### Reaching a set isotopically pure lattice thermal conductivity at 300 K in BP (zinc blende) by changing the pressure

For BP (zinc blende), which pressure brings the isotopically pure lattice thermal conductivity at 300 K to 637 W/(m K), within 10 W/(m K)? We calculate it with PBEsol, using VASP 6.6.1. Only 0, 3, 6 and 12 GPa are possible settings for a run here.

The first run, at 0 GPa, gives 566 W/(m K).

The first run used a setting at the end of the range. Its result was too low. Only settings on one side remain. The next run uses 3 GPa. It gives 631 W/(m K).

That is inside the tolerance. No further runs are needed.